## Locating the biaxial strain in the (0001) plane at which Mg2HfGeO6 (R3) attains a prescribed minimum direct gap

For Mg2HfGeO6 (R3), the aim is to find the biaxial strain in the (0001) plane at which the minimum direct gap comes to 5.080 eV within 0.030 eV. Calculations with HSE06@PBE, carried out in GPAW 26.7.0, settle the matter. Before these calculations were made, the structures had been relaxed with a different method, PBE. Runs are possible at no settings other than 0, +0.75, +1.5 and +2.25 %, so the question can be answered only to within the spacing of this set.

Starting at 0 %, one obtains 5.478 eV. The search began at an end of the available settings, where the result proved too high. With every remaining option on the opposite side, the natural next step was +0.75 %, and it produced 5.317 eV. The last step went the right way but not far enough, so the next run goes further, to +2.25 %. It gives 4.992 eV. A linear estimate from the last two results places the target at about +1.84 %, so the next run is made at +1.5 %, the closest setting available, and gives 5.154 eV. Although the results for +1.5 % and +2.25 %, which are neighbours among the available settings, bracket 5.080 eV, neither falls within the tolerance, and the search closes without success. The closer result belongs to +1.5 %, at 5.154 eV, and a linear interpolation places the target at roughly +1.84 %.